To answer at which pressure the isotopically pure lattice thermal conductivity at 300 K of K2S (antifluorite) reaches 7.2 W/(m K) within 0.2 W/(m K), runs with PBEsol in VASP are carried out. Only the settings 0, 1.5, 3 and 6 GPa were available for the runs.

A first run is made at 6 GPa and gives 7.7 W/(m K). A value that is too high at an end of the range leaves just one direction to go. So the search moves to 3 GPa. This run gives 7.1 W/(m K).

With this value inside the tolerance, the search is complete after two runs. Exactly 7.2 W/(m K) would follow, by interpolation between the runs, at about 3.50 GPa.